For CsRbCl2 (P-3m1), we look for the thickness of a film with (10-10) faces that gives an ionisation energy of 5.978 eV within 0.010 eV, using PBE calculations in CP2K 2026.2. A relaxation with PBEsol precedes these calculations and fixes the structures. Runs are possible only at 4, 8, 12 and 16 Å, and the search therefore stays within this set.

We begin with a run at 12 Å. It gives 6.245 eV.

The result exceeds the target. We test 16 Å to learn which way the value moves and get 6.255 eV.

The value moves away from the target, so we reverse direction and run at 4 Å. We obtain 5.974 eV.

With this result inside the tolerance around the target of 5.978 eV, the search concludes after three runs.